Finding the biaxial strain in the (100) plane that gives WSiGe (I4mm) the wanted density

To find at which biaxial strain in the (100) plane the density of WSiGe (I4mm) comes to 10.907 g/cm³, within 0.020 g/cm³, we ran calculations with PBEsol in VASP. Runs are possible at 0, +0.75, +1.5 and +2.25 % and at no other setting.

The search begins at 0 %. The result is 11.137 g/cm³. The value so far is too high. Since stretching a crystal usually lowers its density, the next run moves to +0.75 %, which gives 11.017 g/cm³.

A linear estimate from the last two runs puts the target at about +1.44 %. We run the nearest available setting, +1.5 %, and get 10.901 g/cm³. That result is close enough to 10.907 g/cm³, and the search stops.